**Adjusting biaxial strain in the (10-10) plane to reach a chosen density in AlInO3 (R32)**

Goal: a density of 5.95 g/cm³ (tolerance 0.01 g/cm³) for AlInO3 (R32), by adjusting the biaxial strain in the (10-10) plane. Method: PBE in GPAW 26.7.0. Calculations can be carried out at -3.6, -2.4, -1.2 and 0 % and at no other setting.

At -1.2 %, the first result was 5.86 g/cm³. The value so far is too low. Since stretching a crystal usually lowers its density, I moved to -2.4 %, which gave 5.94 g/cm³. The result lies within the tolerance of the target, so no further runs are needed.